The Young's modulus of crystals of three elements and the search for a target value

The task is to find, among 9 crystals of three elements, a crystal with a Young's modulus of 120.1 GPa within 8.0 GPa. We calculate one candidate after another with PET-OMat-S, using UPET.

The following table shows the volume per atom of the candidates, which earlier calculations provide.

\begin{tabular}{lr}
\hline
candidate & volume per atom (Å³) \\
\hline
Mn2PdPt (Pmmm) & 15.10 \\
Zn2HgTe3 (P1) & 28.65 \\
WTeO6 (P4/mmm) & 14.16 \\
ZrHfN2 (P2/m) & 11.90 \\
GaAlP2 (P-4m2) & 20.87 \\
Al2NiCu (P4/mmm) & 12.58 \\
Y2NiSi3 (P-6m2) & 18.50 \\
TaMnAl10 (P312) & 15.37 \\
ZrTa3Si2 (Fmm2) & 16.90 \\
\hline
\end{tabular}

Among crystals of three elements, a larger volume per atom mostly goes with a lower Young's modulus, according to earlier results. This guides which candidate I pick next. The search opens with Al2NiCu, which gives 147.4 GPa. This is above the target, so we pick a crystal with a larger volume per atom next: WTeO6, with a volume per atom of 14.16 Å³. It gives 317.4 GPa. For WTeO6, the result departs from the target, which the rule of thumb does not predict. Other factors besides the volume per atom play a role, so we continue. With the result above the target, we turn to a larger volume per atom. The candidate GaAlP2 has a volume per atom of 20.87 Å³ and gives 120.4 GPa. This matches 120.1 GPa within the tolerance, so the search ends here after three runs.